# Search over biaxial strain in the (001) plane for a chosen mean nearest-neighbour distance of SrCaTi2O6 (Cmmm)

The question is at which biaxial strain in the (001) plane the mean nearest-neighbour distance of SrCaTi2O6 (Cmmm) reaches 2.064 Å, within 0.002 Å. This is answered by calculations with PBE in VASP. The available settings are limited to -2, -1, 0, +1 and +2 %.

A first calculation was made at 0 %, giving 2.084 Å.

The value so far is too high. Since stretching a crystal usually moves its atoms apart, the next run uses -2 %, which gives 2.065 Å. That lies within the tolerance, and no further runs were needed.